**Finding the biaxial strain in the (100) plane that gives TiSi (Cmmm) the wanted maximum zone-centre phonon frequency without LO shift**

At which biaxial strain in the (100) plane does the maximum zone-centre phonon frequency without LO shift of TiSi (Cmmm) come to 361 cm⁻¹, within 2 cm⁻¹? Calculations with PBE in CP2K answer this. For this exercise, the available settings are limited to -2.4, -1.2, 0, +1.2 and +2.4 %.

We start at -2.4 % and obtain 372 cm⁻¹. Since the starting setting was an extreme one and its result came out too high, the search can only move in one direction. Trying 0 % gives 352 cm⁻¹. Taking a straight line through the last two points, the target falls at about -1.1 %. Running at the nearest setting, -1.2 %, gives 362 cm⁻¹. That is close enough to 361 cm⁻¹ to lie within the tolerance, so the search stops after three runs.